Among 12 crystals that contain zirconium, one with a formation energy of -1.4463 eV/atom, within 0.0900 eV/atom, is sought. Calculations use PBEsol in VASP 6.6.1, for one candidate at a time. The following table lists the mean nearest-neighbour distance of the candidates. All values come from earlier calculations.

```
candidate    structure  mean nearest-neighbour distance (Å)
K2ZrMoO6        P4/mmm                                2.132
ScZrPt4          F-43m                                2.774
ZrGe2SnO6         I4mm                                2.055
Zr5TiN6           C2/m                                2.224
Zr4Ti4CdAg3       I4mm                                2.827
ZrHfN2             R3m                                2.102
Zr5AuSn3      P6_3/mcm                                2.886
Sr3ZrHfO7         I4mm                                2.182
ZrHf2MoN4        P-6m2                                2.236
ZrHfN           Pmn2_1                                2.226
ZrTiSi3Ge           C2                                2.608
ZrGe5Pb4           I-4                                2.692
```

Among crystals that contain zirconium, earlier results link a larger mean nearest-neighbour distance to a higher formation energy in most cases. This guides the search.

The first candidate is ZrHf2MoN4. Its formation energy comes out at -1.2958 eV/atom. Since the result is too high, Sr3ZrHfO7 comes next. Its mean nearest-neighbour distance of 2.182 Å is smaller. The calculation gives -3.3256 eV/atom. A straight line through the last two results puts the target at a mean nearest-neighbour distance of about 2.232 Å. Of the crystals left, ZrHfN comes nearest, with 2.226 Å. It gives -1.4078 eV/atom. This is the crystal that was sought.